# Matching a target net spin moment per atom within crystals that contain vanadium

Goal: among 10 crystals that contain vanadium, find one whose net spin moment per atom is 0.113 μB, allowing 0.010 μB either way. We run PBEsol+SOC in VASP for one candidate at a time. We relaxed the structures with r2SCAN first and then ran the calculations on them. Here is the density of states near the Fermi level of each candidate, taken from earlier calculations.

\begin{tabular}{lr}
\hline
candidate & DOS within 0.2 eV of the Fermi level (states/eV per atom) \\
\hline
V3Cu (Pm-3n) & 1.63 \\
VAu3 (Cu3Au type) & 0.92 \\
V2O3 (R-3c) & 0.69 \\
VCu8 (I4/mmm) & 0.71 \\
VO2 (P4\_2/mnm) & 0.52 \\
VPb2O4 (I4/mmm) & 0.31 \\
TiVO4 (I-4m2) & 0.53 \\
Sr2VO4 (I4/mmm) & 0.32 \\
VCdO3 (I4/mcm) & 0.44 \\
Ca2VO4 (I4/mmm) & 0.30 \\
\hline
\end{tabular}

Earlier results for crystals that contain vanadium show that those with a higher density of states near the Fermi level mostly have a larger net spin moment per atom. We use that to pick the next candidate.

First up is VO2, with a net spin moment per atom of 0.332 μB. To bring the value down, we choose a crystal with a lower density of states near the Fermi level, namely Ca2VO4 (0.30 states/eV per atom). The result is 0.112 μB. The result falls inside the tolerance, so this crystal is the one we were after.